## Screening crystals that contain antimony for a crystal with a given minimum direct gap

We want to find, among 10 crystals that contain antimony, one whose minimum direct gap is 2.1 eV to within 0.1 eV. Each candidate is calculated in turn with HSE03 in VASP. These calculations start from structures previously relaxed with r2SCAN.

Below we list the mean atomic mass of all candidates, which is already known.

| candidate | structure | mean atomic mass (u) |
|---|---|---|
| GaIn2Sb3 | Imm2 | 111 |
| BaCd2Sb2 | P-3m1 | 121 |
| InSb | zinc blende | 118 |
| AlGa2InSb4 | Cm | 96 |
| FeSbO2F2 | C2/c | 41 |
| GaIn2SbAs2 | Imm2 | 95 |
| ZnSnSb2 | I-42d | 107 |
| AgSbO3 | R-3c | 56 |
| BiSbO4 | Cmmm | 66 |
| Ga3InSb4 | P3m1 | 101 |

Since earlier results for crystals that contain antimony show that a higher mean atomic mass mostly goes with a smaller minimum direct gap, this trend serves as a guide in the search.

The first candidate is ZnSnSb2, and its minimum direct gap comes out as 0.4 eV. The result is too low. Following the rule of thumb, we pick AgSbO3, which has a lower mean atomic mass of 56 u, and obtain 0.7 eV. Since the result is too low, we move to FeSbO2F2, whose mean atomic mass of 41 u is lower. Its result is 2.1 eV. The result agrees with 2.1 eV within the tolerance, so this is the crystal that was sought.